Calculations with SevenNet-l3i5+D3(BJ) in SevenNet 0.13.0 are carried out at several settings of pressure in order to determine where the lattice parameter c of CsInCl4 (P4_2/nmc) reaches 7.67 Å, within 0.06 Å. The set of admissible settings is restricted to 0, 2, 4 and 8 GPa.

At 0 GPa, the starting point, the calculation returns 8.86 Å. At this stage the result is too high. It is known that pressure usually shortens the lattice parameters. The search therefore moves to 2 GPa, where the calculated value is 8.29 Å. The straight line through the two latest results crosses the target at about 4.2 GPa. Accordingly, the next run is made at 4 GPa, the closest available setting. It gives 8.01 Å. From the last two points, a linear estimate puts the target at roughly 6.4 GPa. Using 8 GPa, the nearest available setting, the calculation gives 7.65 Å. This is sufficiently close to 7.67 Å, and the search concludes at this point.